The goal is a band gap of 0.83 eV, within 0.10 eV, among 14 crystals that contain selenium. We calculate candidates one by one with r2SCAN in GPAW 26.7.0.

The table below lists the formation energy of each candidate from earlier calculations.

| candidate | formation energy (eV/atom) |
|---|---|
| Zn4Hg2TeSe5 (P3m1) | −0.578 |
| Ge8Se5S3 (C2/m) | −0.147 |
| Zn3CdHg2Se6 (Cm) | −0.613 |
| Mg3Zn3Se4S2 (Pmn2_1) | −1.201 |
| ZnCd3HgTe4Se (C222) | −0.525 |
| W2MoSe9 (Cmmm) | 0.120 |
| InCuSeS (Pmm2) | −0.603 |
| CuGeSbSe (R3m) | −0.134 |
| ZnPbSeS (Pmm2) | −0.584 |
| Zn3Te2Se (Imm2) | −0.653 |
| Sn3Se2S (Immm) | −0.399 |
| Mg2AlCuSe4 (I-42m) | −1.098 |
| Mg2SeS (Fmmm) | −1.572 |
| Cu2HgPbSeS3 (Cm) | −0.309 |

Among crystals that contain selenium, a higher formation energy mostly goes with a smaller band gap, according to earlier results. This guides which candidate we try.

We start with Cu2HgPbSeS3, which gives 0.00 eV.

Since the value is too low, we try Zn3Te2Se, which has a lower formation energy (−0.653 eV/atom). It gives 1.60 eV.

Fitting a straight line to the last two results gives about −0.487 eV/atom for the formation energy. The closest candidate left is ZnCd3HgTe4Se (−0.525 eV/atom), which yields 0.78 eV.

This crystal meets the target of 0.83 eV, so the search ends after three runs.